Target: a band gap of 4.852 eV, within 0.200 eV. Candidates: 12 crystals of space group I4_1/amd. Method: PBE in FLEUR, one crystal per run. Structural relaxation was done separately, with PBEsol, ahead of the calculations reported here. We already have the mean atomic mass for all candidates, as listed here.

```
candidate,mean atomic mass (u)
SnO2,50
ZrSiO4,31
WMoSi4,65
PrO2,58
TiO2,27
GeO2,35
ZrHfN2,74
SrCl2,53
SiO2,20
LiLuO2,53
Ge,73
Sn2N,84
```

We rely on a trend seen earlier for crystals of space group I4_1/amd: where the mean atomic mass is higher, the band gap is mostly smaller. This helps decide which candidate comes next.

The calculation for WMoSi4, our first candidate, returns 0.000 eV. To bring the value up toward the target, we try a lower mean atomic mass. SiO2, at 20 u, gives 6.096 eV. Too high. We move to a crystal with a higher mean atomic mass, namely ZrSiO4 (31 u), which gives 4.753 eV. That meets the requirement, and this crystal is the one the search was after. The search took three runs.